This search looks for the pressure at which the volume per atom of BaCaZr2O6 (P4/mmm) comes to 14.383 Å³, to within 0.030 Å³. PBE calculations, run in GPAW 26.7.0. Only 0, 2, 4 and 8 GPa are open for calculation.

At 0 GPa the result is 14.557 Å³.

As pressure lowers the volume per atom, a value that is too high calls for a step toward 4 GPa. That run gives 14.199 Å³.

Straight-line estimate: 1.9 GPa. Next run at 2 GPa, the nearest available, returns 14.372 Å³.

That meets the target of 14.383 Å³ within tolerance. Search closed after three runs.